Among 9 films that contain indium, one with an ionisation energy of 4.84 eV, within 0.09 eV, is sought. Each candidate gets its own PBE+D3(BJ) calculation in CP2K 2026.2. Known mean nearest-neighbour distance of the candidates, taken from earlier calculations:

| candidate | crystal structure | film | mean nearest-neighbour distance (Å) |
|---|---|---|---|
| AlInO3(100) | C2/m | 12.8 Å | 1.855 |
| InN(11-20) | wurtzite | 3.6 Å | 2.086 |
| In5SbAs2P2(100) | Imm2 | 8.7 Å | 2.613 |
| AlGa2In3As3P3(10-10) | P31m | 18.5 Å | 2.459 |
| In2Si2O7(110) | C2/m | 10.3 Å | 1.733 |
| InAs(110) | zinc blende | 6.5 Å | 2.660 |
| InP(110) | zinc blende | 10.5 Å | 2.550 |
| In2O3(0001) | R-3c | 9.7 Å | 2.109 |
| AlGaInSb3(11-20) | P3m1 | 6.6 Å | 2.704 |

Among films that contain indium, a larger mean nearest-neighbour distance has mostly gone with a lower ionisation energy in earlier results, so that guides which candidate to try.

The first candidate is In2O3(0001). Its ionisation energy comes out as 6.54 eV.

The value lies above the target. A larger mean nearest-neighbour distance is called for, and AlGaInSb3(11-20), at 2.704 Å, gives 4.60 eV.

A straight line through the last two results puts the target at a mean nearest-neighbour distance of about 2.630 Å. Of those left, In5SbAs2P2(100) comes nearest (2.613 Å) and gives 4.86 eV.

This is the crystal sought, and the search ends.